The biaxial strain in the (111) plane at which the density of RuGe (P2_13) reaches 9.65 g/cm³, within 0.02 g/cm³, is sought by calculations with SevenNet-0 in SevenNet 0.13.0. No settings other than -2, -1, 0, +1 and +2 % were considered in the runs.

At 0 %, the first run yields 9.81 g/cm³. It is known that stretching a crystal usually lowers its density. As the current value is too high, +2 % is run next and gives 9.64 g/cm³. With this, the tolerance is satisfied. In total, two runs were made.